PdPt3Si3Ge (Pm): finding the strain along [100] under uniaxial stress that gives a target volume per atom

We sought the strain along [100] under uniaxial stress at which the volume per atom of PdPt3Si3Ge (Pm) reaches 15.74 Å³, within 0.01 Å³. The volume per atom was calculated with SevenNet-l3i5 in SevenNet 0.13.0. Only -2, -1, 0, +1 and +2 % are available as settings for the runs.

We started at +1 %. This gives 15.77 Å³.

The current result is too high. Because stretching a crystal usually gives it more volume, the search moved to 0 %, which gave 15.74 Å³. This is within the tolerance, and the search ends.